## Target maximum zone-centre phonon frequency without LO shift in crystals of three elements

Which of 13 crystals of three elements has a maximum zone-centre phonon frequency without LO shift of 512.7 cm⁻¹, within 20.0 cm⁻¹? We calculate the maximum zone-centre phonon frequency without LO shift for one candidate at a time with optB88-vdW in SIESTA. The table lists the mean nearest-neighbour distance of each candidate from earlier calculations.

| candidate | mean nearest-neighbour distance (Å) |
|---|---|
| RuMoSi (half-Heusler) | 2.52 |
| GeSeS (P2/m) | 2.53 |
| ZrSeS (C2/m) | 2.61 |
| ZnPb3O4 (I4mm) | 2.17 |
| ZnSnN2 (R-3m) | 2.27 |
| ReTcO6 (P4/mmm) | 1.88 |
| TaNbP2 (P-6m2) | 2.55 |
| Al4PN3 (Cm) | 1.98 |
| YPtBi (half-Heusler) | 2.93 |
| Ge3SnS4 (Pm) | 2.53 |
| YGaN2 (R-3m) | 2.29 |
| LiScO2 (P6_3/mmc) | 1.87 |
| ZrSeS (P3m1) | 2.62 |

The search relies on a rule for crystals of three elements. From earlier results, those with a larger mean nearest-neighbour distance mostly show a lower maximum zone-centre phonon frequency without LO shift.

We start with YPtBi. It gives 155.6 cm⁻¹. Too low. We pick a candidate with a smaller mean nearest-neighbour distance, RuMoSi (2.52 Å). The result is 307.0 cm⁻¹. By a straight line through the last two points, the target lies at a mean nearest-neighbour distance near 1.96 Å. We pick Al4PN3, with 1.98 Å. It gives 630.3 cm⁻¹. Linear estimate: a mean nearest-neighbour distance of about 2.18 Å. Nearest remaining candidate: ZnPb3O4 (2.17 Å). Result: 516.0 cm⁻¹. This is the crystal the search looked for.